**Selecting one of the films that contain carbon by its ionisation energy**

This experiment searches 10 films that contain carbon for an ionisation energy of 1.816 eV, allowing 0.100 eV either way. Each candidate is calculated separately with PBE, using GPAW.

Earlier calculations give the mean nearest-neighbour distance for every candidate, as the following table shows.

```
candidate       crystal structure    film  mean nearest-neighbour distance (Å)
Al2CS(11-20)                 R-3m   6.4 Å                                 2.09
Si6GeC(11-20)                P3m1   3.7 Å                                 2.13
Cs2PdC2(11-20)              P-3m1  11.5 Å                                 2.17
BaHfCCl(11-20)                R3m   7.1 Å                                 2.38
Sc2SeC(11-20)                R-3m   3.5 Å                                 2.22
Si3Ge5C2(010)                  Cm   7.3 Å                                 2.12
LiBC5(010)                   Amm2   7.6 Å                                 1.50
Si3Ge4C(11-20)               P3m1   9.5 Å                                 2.24
ZrSiC2(11-20)                 R3m   6.6 Å                                 1.93
Si2GeC(11-20)                 R3m   3.4 Å                                 1.94
```

For films that contain carbon, earlier results suggest that the mean nearest-neighbour distance and the ionisation energy mostly move in opposite directions. Candidates with a larger mean nearest-neighbour distance are therefore expected to have a lower ionisation energy.

LiBC5(010) is calculated first, and its ionisation energy is 5.267 eV. The value is too high, so the search turns to a larger mean nearest-neighbour distance: Cs2PdC2(11-20), at 2.17 Å, gives 2.186 eV. A linear estimate from the last two results places the target near a mean nearest-neighbour distance of 2.25 Å. The closest remaining candidate is Si3Ge4C(11-20), with 2.24 Å, which yields 4.720 eV. This runs against the rule of thumb: the result for Si3Ge4C(11-20) lies further from the target. The mean nearest-neighbour distance is therefore not the only thing that matters, and the search proceeds. Since the value is too high, the next crystal should have a larger mean nearest-neighbour distance. The choice is BaHfCCl(11-20), at 2.38 Å, and it yields 1.865 eV. With this the search is complete. This crystal meets the target of 1.816 eV within the tolerance.